For WMo (Cmmm), the volume per atom is to be brought to 16.233 Å³, within 0.040 Å³, by choosing the biaxial strain in the (010) plane. Calculations with PBE in Quantum ESPRESSO 7.5 at different settings settle the question. Calculations are available only at 0, +1.5, +3 and +4.5 %, so the answer has to be chosen from among these settings.

A first calculation at +3 % yields 16.488 Å³. The result up to now is too high. It is known that stretching a crystal usually gives it more volume, so the setting should be changed in that sense, and we therefore try 0 %, obtaining 15.935 Å³. The linear estimate from the last two runs is about +1.6 %, so the next run is at the nearest available setting, +1.5 %. It gives 16.206 Å³. The result agrees with 16.233 Å³ to within the tolerance, and no further runs are needed.